**Selecting a crystal by ionisation energy from films that contain selenium**

Which of 9 films that contain selenium comes to an ionisation energy of 5.9 eV, within 0.1 eV? Calculations with PBEsol in VASP, made one candidate at a time, answer this. For each candidate, the band gap was already available from earlier calculations. These values are as follows.

\begin{tabular}{lrrr}
\hline
candidate & crystal structure & film & band gap (eV) \\
\hline
GaAgSe2(110) & I-42d & 8.4 Å & 1.42 \\
Pb4TeSe2S(100) & I4/mmm & 6.2 Å & 1.00 \\
RuSe2(001) & Pa-3 & 8.9 Å & 0.59 \\
Zn3Cd2SeS4(11-20) & R3m & 7.9 Å & 1.90 \\
Cd2TeSe(100) & Pmn2\_1 & 4.4 Å & 2.21 \\
AlInSe3(11-20) & R3c & 13.3 Å & 0.86 \\
ZnCd2SeS2(010) & Imm2 & 6.1 Å & 1.61 \\
Hg5Te3Se2(11-20) & R3m & 9.0 Å & 0.58 \\
Bi3SbTe3Se3(010) & Cm & 8.5 Å & 0.74 \\
\hline
\end{tabular}

Among films that contain selenium, a larger band gap has mostly gone with a higher ionisation energy in earlier results. This guided the choice of candidates.

1. A first calculation for GaAgSe2(110) gave 5.7 eV.
2. As the result was below the target, the next candidate needed a larger band gap. ZnCd2SeS2(010), with 1.61 eV, gave 5.5 eV.
3. Against expectation, ZnCd2SeS2(010) moved the value away from the target, and the band gap is therefore not the whole story. To bring the value up, I chose Zn3Cd2SeS4(11-20), whose band gap is larger at 1.90 eV. Its result was 5.9 eV.

That places the crystal within the tolerance, and the search among the candidates ended there.